**Selection of a crystal by volume per atom among crystals of space group P-3m1**

To identify a crystal with a volume per atom of 18.75 Å³ (tolerance 0.60 Å³) among 12 crystals of space group P-3m1, candidates were calculated sequentially with SevenNet-l3i5 in SevenNet 0.13.0. For all candidates the mean atomic mass is available in advance:

| candidate | mean atomic mass (u) |
|---|---|
| HfV2C3 | 52.7 |
| Cu5AuSn6 | 102.2 |
| CuAu5Sn6 | 146.7 |
| ScAl2InO6 | 31.0 |
| Rb2ZnCuCl6 | 51.3 |
| LuScTi2O6 | 41.2 |
| CaMg2Sb2 | 66.4 |
| TiCrSb2 | 85.8 |
| SrMn2P2 | 51.9 |
| HfAl2PbO6 | 53.6 |
| Na2AlGaO4 | 25.8 |
| Ge2SnS3 | 60.0 |

Among crystals of space group P-3m1, a higher mean atomic mass has mostly been found together with a larger volume per atom in earlier results. This trend is used to select candidates. The first candidate is ScAl2InO6. Its volume per atom comes out as 10.91 Å³. The result falls short of the target. The next candidate has a higher mean atomic mass: Ge2SnS3 (60.0 u), which gives 21.80 Å³. From a straight line through the two most recent results, the target lies at a mean atomic mass of about 51.9 u. The next run is therefore SrMn2P2 (mean atomic mass 51.9 u), giving 18.36 Å³. With this result the target of 18.75 Å³ is met. This is the crystal sought.